Which of these 11 crystals that contain lanthanum comes to a formation energy of -2.4686 eV/atom within 0.1000 eV/atom? Candidates are taken one at a time, with r2SCAN+D3(BJ)-ATM calculations in the unnamed plane-wave code.

Each candidate's mean atomic mass is already on hand and is given in the table below.

| candidate | structure | mean atomic mass (u) |
|---|---|---|
| La2O3 | P-3m1 | 65 |
| LaAuGe | P6_3mc | 136 |
| LaAgSO | P3m1 | 74 |
| LaGaAu | P6_3/mmc | 135 |
| LaAl2BiO6 | R32 | 50 |
| La2YAl3O9 | P-3m1 | 39 |
| LaTaGe2O8 | I-4m2 | 49 |
| LaCuO2 | P6_3/mmc | 59 |
| LaDyRu6B3C | P-6m2 | 79 |
| KLaHf2O6 | P4/mmm | 63 |
| LaYAl2O6 | P4/mmm | 38 |

Earlier results for crystals that contain lanthanum show that those with a higher mean atomic mass mostly have a higher formation energy, which guides the choice here.

We begin with LaGaAu. Its formation energy is calculated as -0.8484 eV/atom. As the result is above the target, the next candidate should have a lower mean atomic mass. LaDyRu6B3C, at 79 u, comes out at -0.3659 eV/atom. LaDyRu6B3C does not follow the rule of thumb: its result is further from the target. Mean atomic mass alone is not enough to guide the choice, and we go on. As the result is above the target, the next candidate should have a lower mean atomic mass. LaYAl2O6, at 38 u, comes out at -3.6147 eV/atom. The last two results, joined by a straight line, point to a mean atomic mass of about 52 u. Running LaAl2BiO6 (50 u), the nearest remaining, gives -2.9719 eV/atom. On a straight line through the last two results, the target would lie at a mean atomic mass of roughly 59 u. Among the remaining candidates LaCuO2 comes closest, with 59 u. It gives -2.4987 eV/atom. This crystal meets the target of -2.4686 eV/atom, so no further candidates need checking.